Choosing the strain along [111] under uniaxial stress to tune the uniaxial stress of CaIn (CsCl type)

We searched for the strain along [111] under uniaxial stress that brings the uniaxial stress of CaIn (CsCl type) to 1.34 GPa within 0.10 GPa, using PW91 in SIESTA 5.4.2. The calculations are limited to -2, -1, +1 and +2 %.

A first calculation at +1 % yields 0.70 GPa. So far the result is too low, and more stretching needs more tensile stress. The search therefore moves to +2 %, with 1.34 GPa. This lies close enough to the target of 1.34 GPa, and the search is complete after two runs.